So we have 11 crystals that contain lead to pick from. Target minimum direct gap: 0.524 eV, tolerance 0.100 eV. Calculations are rSCAN in VASP, one crystal at a time. The table below shows the formation energy for each candidate. We have these from earlier calculations.

```
candidate,formation energy (eV/atom)
Hf2SnPb3O9 (Amm2),-2.458
Pb3Te2S (I4/mmm),-0.511
BaHf2PbO6 (Amm2),-3.309
TlPbI3 (cubic perovskite),-0.757
ZrTiPb2O6 (P4/mmm),-2.644
SrTi2PbO6 (P4/mmm),-3.038
Pb2SeS (C2/m),-0.684
Pb2SeS (P4/mmm),-0.676
NbPbNO2 (P4/mmm),-1.651
BaTi2PbO6 (P4/mmm),-3.013
CaTi2PbO6 (P4/mmm),-3.004
```

Earlier results on crystals that contain lead tell us something. Formation energies and minimum direct gaps mostly move in opposite directions there. A higher formation energy points to a smaller minimum direct gap. That guides the search. Let's begin with Hf2SnPb3O9. We get 3.371 eV. Above target. Next is Pb3Te2S, whose formation energy is higher, at -0.511 eV/atom. We get 0.542 eV. That matches 0.524 eV. This is the one. It took two runs.